## Which of the crystals that contain sodium has the band gap we are after

Here is the search for a band gap of 1.41 eV, within 0.10 eV, among 12 crystals that contain sodium. Each candidate was calculated in turn with PBE in SIESTA. For the geometries, I used structures relaxed with r2SCAN. For guidance I had the mean atomic mass of all candidates already, as in this table.

```
candidate              mean atomic mass (u)
NaLiSb2Se4 (Pmm2)                      73.7
BaNaHfBiO6 (P4/nmm)                    64.4
NaLaSn2O6 (Fm-3m)                      49.5
Na2La2Si3O10 (I4/mmm)                  33.4
Na2PtC2 (P-3m1)                        53.0
NaLuS2 (R-3m)                          65.5
NaPt4Sb2 (R-3m)                       149.5
NaZr2BiO6 (P4mm)                       51.0
NaSn2BiO6 (P4mm)                       56.5
Na5AgTe3 (P-62m)                       67.3
NaScHf2O6 (Amm2)                       52.1
NaAlPt3 (P6/mmm)                      127.0
```

The guide here was a trend from earlier results for crystals that contain sodium, in which a higher mean atomic mass mostly comes with a smaller band gap.

Starting with Na5AgTe3, I got a band gap of 0.74 eV.

Since the result was too low, I moved to a crystal with a lower mean atomic mass, NaLaSn2O6 (49.5 u), and got 1.45 eV.

That matches the target of 1.41 eV, so the search among the crystals ended here after two runs.